TaNb2GeO8 (Pmm2): finding the pressure that gives the wanted lattice parameter a

The lattice parameter a of TaNb2GeO8 (Pmm2) should come to 3.483 Å (tolerance 0.001 Å). The pressure is varied, and each setting is calculated with PBEsol in VASP. The available settings are 0, 2, 4 and 8 GPa, and no others can be run.

Starting at 4 GPa, the calculation gives 3.468 Å. Pressure usually shortens the lattice parameters. With the value too low, that points to 2 GPa as the next setting. Result: 3.475 Å.

Straight-line estimate: -0.3 GPa. The run at 0 GPa, nearest to it, yields 3.483 Å. Target reached, and the search ends after three runs.